Aim: find the biaxial strain in the (001) plane at which Si2GeO6 (C222) has an in-plane stress of -1.32 GPa, within 0.20 GPa. The runs use r2SCAN in VASP 6.6.1. Runs can only be done at -2, -1, +1 and +2 %. Nothing in between is available.

A first calculation at +1 % comes out at 1.22 GPa. Because more stretching needs more tensile stress, and the current value is too high, -2 % is the setting to try next. It gives -2.52 GPa. A straight line through the last two runs reaches the target at about -1.0 %. The nearest setting available is -1 %, which gives -1.27 GPa. This meets the target of -1.32 GPa to within the tolerance, and the search ends.